The aim is a shear modulus of 33.3 GPa for Al3GaSb4 (Pm), within 0.6 GPa. The share of Sb replaced by As required is searched for with PET-MAD-S 1.6 in UPET. No settings other than 0, 25, 50, 75 and 100 % were considered in the runs.

Starting at 100 %, a value of 39.7 GPa is obtained.

A value that is too high was obtained in the first run, which used the extreme setting. Only one side is therefore left, and 50 % is run next, giving 33.7 GPa. The target of 33.3 GPa is met within the tolerance, and the search is stopped.